The aim is to find, among 15 crystals that contain gallium, a crystal whose minimum direct gap is 1.09 eV to within 0.09 eV. Candidates were calculated one after another using LDA in GPAW. All calculations start from structures relaxed with PBE. The following table gives the previously known mean atomic mass for every candidate.

```
candidate           mean atomic mass (u)
YAl4GaN6 (Cm)                       29.2
AlGaInN3 (P3m1)                     42.3
YGa5N6 (P3m1)                       43.5
Ga2AsP (R3m)                        61.3
ScGa2InN4 (P3m1)                    44.4
Al2Ga3As3P2 (Imm2)                  55.0
YAl3Ga2N6 (Cm)                      32.8
AlGa3O6 (Cm)                        33.2
GaHO2 (P2_13)                       25.7
GaInHgTe4 (I-4)                    127.9
Ga3InAsP3 (Cm)                      61.5
Ga2InP3 (Cmc2_1)                    57.9
AlGa4N5 (Cm)                        37.6
YGaO3 (R-3c)                        41.3
Al2Ga2InP5 (Imm2)                   46.3
```

For crystals that contain gallium, earlier results indicate that the minimum direct gap is mostly smaller where the mean atomic mass is higher. The choice of candidates follows this tendency.

Starting with Ga3InAsP3, the result is 0.58 eV.

As the result falls short of the target, the search moves to a lower mean atomic mass. The next candidate, Al2Ga2InP5 (46.3 u), yields 1.34 eV.

The last two results define a straight line. It reaches the target at a mean atomic mass of about 51.3 u. Among those left, Al2Ga3As3P2 is closest, at 55.0 u, and gives 1.06 eV.

Since the value is within the tolerance, this crystal is identified as the one sought, and no further candidates need to be examined.